Here, r2SCAN calculations in VASP locate the biaxial strain in the (11-20) plane that gives BaCd2P2 (P-3m1) a density of 5.36 g/cm³ to within 0.02 g/cm³. Runs are possible at -3, -1.5, 0, +1.5 and +3 % only.

Starting at 0 %, the calculation gives 5.46 g/cm³.

The value so far is too high. Since stretching a crystal usually lowers its density, the search moves to +3 %, which gives 5.23 g/cm³.

The last two runs, joined by a straight line, point to about +1.3 %. The search takes +1.5 %, the nearest available, and obtains 5.35 g/cm³.

This lies within the tolerance, so the search stops here.

The following table gives all runs in the order in which they were made.

| strain (%) | density (g/cm³) |
|---|---|
| 0 | 5.46 |
| 3 | 5.23 |
| 1.5 | 5.35 |